Aim: among 13 crystals of space group P4/mmm, find one with a Debye temperature of 406.40 K, within 10.00 K. Candidates are calculated one by one with HSE06 in the unnamed code.

From earlier calculations, the candidates have the following mean nearest-neighbour distances:

```
candidate  mean nearest-neighbour distance (Å)
Y3Zn2Au                                   3.09
Ta2AlRu3                                  2.67
Y3Zn2Cu                                   3.06
TaNb2Mo3                                  2.77
VMo7                                      2.69
InSb2BrO4                                 2.32
NbRuMo2                                   2.72
NbCu6Mo                                   2.55
Ga2Ru                                     2.53
Y3Zn2Ag                                   3.11
ZnCo2Si                                   2.36
NiPd2Sn                                   2.76
FeSi2                                     2.33
```

The choice is guided by earlier results for crystals of space group P4/mmm: a larger mean nearest-neighbour distance has mostly come with a lower Debye temperature.

1. First candidate: FeSi2, with a Debye temperature of 776.40 K.
2. To come down, the next choice is Y3Zn2Cu, whose mean nearest-neighbour distance of 3.06 Å is larger. It gives 287.55 K.
3. To go up, the next choice is TaNb2Mo3, whose mean nearest-neighbour distance of 2.77 Å is smaller. It gives 323.69 K.
4. The result is too low. Next comes NbCu6Mo, whose mean nearest-neighbour distance is smaller (2.55 Å). It gives 347.05 K.
5. Since the result falls short of the target, the next candidate is chosen with a smaller mean nearest-neighbour distance. This is ZnCo2Si, with a mean nearest-neighbour distance of 2.36 Å, and its calculation yields 536.04 K.
6. The linear estimate from the last two results is a mean nearest-neighbour distance of about 2.49 Å. The closest remaining candidate is Ga2Ru, at 2.53 Å: 400.59 K.

This crystal fits the target, so the search stops here.